This section asks which share of In replaced by Ga gives AlIn2As3 (Pm) a formation energy of -0.3520 eV/atom, within 0.0040 eV/atom, and answers it with PET-OMat-S calculations in UPET. Calculations can be done at 0, 25, 50, 75 and 100 % and at no other setting.

The search begins at 25 %, with a result of -0.3094 eV/atom.

With the value too high and the direction unknown after one run, the next run is at 50 %. It yields -0.3324 eV/atom.

A linear estimate from the last two runs puts the target at about 71 %. The nearest available setting, 75 %, gives -0.3517 eV/atom.

This is within the tolerance, and the search ends.